Calculations with PBE+D3(BJ), performed in the unnamed plane-wave code, are used to determine the share of Se replaced by Te at which In2SeS (R3m) attains a volume per atom of 28.872 Å³, within 0.100 Å³. The admissible settings for a run are limited to 0, 33.3, 66.7 and 100 %.

The first run, at 0 %, gives 27.758 Å³. The value from the first run was too low, and that run already used an extreme setting. So the search can only go one way. 33.3 % comes next and gives 28.805 Å³. As this is within the tolerance of the target value, no further runs were made. The search required two runs.